At which pressure does the band gap of F (R-3m) reach 12.44 eV, within 0.10 eV? We answer this with DD-RSH-CAM calculations in VASP. These calculations start from structures relaxed with HSE06+D3. The calculations can be set up for the following settings and no others: 0, 2, 4, 6 and 8 GPa.

At 6 GPa, the first calculation yields 11.94 eV. Too low, but a single point does not tell the direction. The second run, at 8 GPa, gives 11.60 eV. Moving this way made things worse, so we turn to 4 GPa. This gives 12.38 eV. The result lies within the tolerance, and the target of 12.44 eV is met after three runs.